**Crystals that contain gallium: looking for a suitable formation energy**

Here is the search for a formation energy of -1.6219 eV/atom, within 0.0400 eV/atom, among 12 crystals that contain gallium. The formation energy was calculated for one candidate at a time, with PBEsol in Quantum ESPRESSO.

The candidates' volumes per atom, from calculations done earlier, are set out in this table:

```
candidate            volume per atom (Å³)
AlGa2InS6 (R3)                       18.6
Zn4Ga2O7 (P6_3/mmc)                  11.2
Al2GaSb2P (P3m1)                     25.8
AlGa2InSb4 (P3m1)                    30.1
GaAlP2 (P2/m)                        20.6
AlGa2N3 (P6_3mc)                     11.1
GaIn5Bi6 (P-4m2)                     28.6
AlGa2Sb2As (P3m1)                    26.6
GaIn2N3 (P3m1)                       14.1
GaInAsN (Pmm2)                       18.6
Zr2GaSb (Amm2)                       20.4
Ga2PN (Pmn2_1)                       15.3
```

Earlier results for crystals that contain gallium show that those with a larger volume per atom mostly have a higher formation energy, and I used that to guide the choice. Ga2PN was calculated first and gave a formation energy of -0.3010 eV/atom. Being above the target, this pointed towards a smaller volume per atom, so I took Zn4Ga2O7 next, with a volume per atom of 11.2 Å³, and got -1.6252 eV/atom. So this is the crystal in question, and the search ended after two runs.